Among 16 crystals of space group R3m, one with a mean nearest-neighbour distance within 0.030 Å of 2.130 Å is sought. Calculations are performed with PET-MAD-S 1.6 in UPET 0.3.1 for a single candidate at a time. The candidates are listed below together with their mean atomic mass, which is known beforehand.

```
candidate,mean atomic mass (u)
ZnGeP2,49.99
CaScAgN2,44.18
Si3Ge4Sn3,73.09
GaB4N5,18.30
NaLiBrCl,36.32
MgHgSe2,95.71
Si5GeC4,26.11
Mg2Cd3Te5,102.38
CsKPt4Se6,118.85
MgPbS2,73.91
Zn4CdSe2S3,62.81
NaAlBrN,35.97
Zn3Cd5SeS7,66.35
GeSn6C9,55.81
Hg2PH,108.29
CaMgSi2Ge2,44.30
```

The choice of candidates is guided by earlier results for crystals of space group R3m, in which a higher mean atomic mass mostly accompanies a larger mean nearest-neighbour distance.

The first calculation, for CsKPt4Se6, gives 2.633 Å. This is too high, so a crystal with a lower mean atomic mass is taken next. The choice is MgPbS2, with a mean atomic mass of 73.91 u, and it gives 2.550 Å. As the result exceeds the target, the next candidate should have a lower mean atomic mass. NaLiBrCl, at 36.32 u, is chosen and yields 2.710 Å. Against the expected tendency, NaLiBrCl gives a value further from the target. This shows that the mean atomic mass alone does not determine the outcome, and the search proceeds. Since the result is too high, the search moves to a lower mean atomic mass. The candidate Si5GeC4, whose mean atomic mass is 26.11 u, gives 1.934 Å. A linear estimate from the two latest results gives a mean atomic mass of approximately 28.69 u. Of the candidates not yet calculated, NaAlBrN lies nearest at 35.97 u, and it yields 2.109 Å. This crystal therefore meets the target of 2.130 Å, and the search concludes after five runs.